Using CP2K at the optB88-vdW level, we looked for a crystal among 11 crystals that contain hafnium whose volume per atom is 24.0 Å³, within 0.5 Å³, one calculation at a time. Each candidate's mean atomic mass, already known, is given below.

```
candidate            structure  mean atomic mass (u)
HfO2                  fluorite                 70.16
HfSnSe2S2                   Cm                 86.54
Hf3Ti2WN6                 C2/m                 74.92
HfPt2TeSe3S2                Cm                110.81
HfO2                      Pbcn                 70.16
ScHfV2W2                  Imm2                115.50
HfTaSe2S2                   Pm                 96.92
HfO2                    P2_1/c                 70.16
HfPt2TeS5                   Cm                 95.17
HfPbO3        cubic perovskite                 86.74
Hf3ReS8                  P-6m2                 81.51
```

Going by earlier results for crystals that contain hafnium, candidates with a higher mean atomic mass should mostly have a larger volume per atom, so the choice is made on that basis.

For HfO2 (Pbcn), the first candidate, the volume per atom is 12.1 Å³.

The result is below the target, so we moved to HfTaSe2S2, whose mean atomic mass is higher at 96.92 u. It gives 22.2 Å³.

Too low. A higher mean atomic mass should help, so HfPt2TeSe3S2 (110.81 u) comes next, giving 23.7 Å³.

This is the crystal sought, so the search ends here.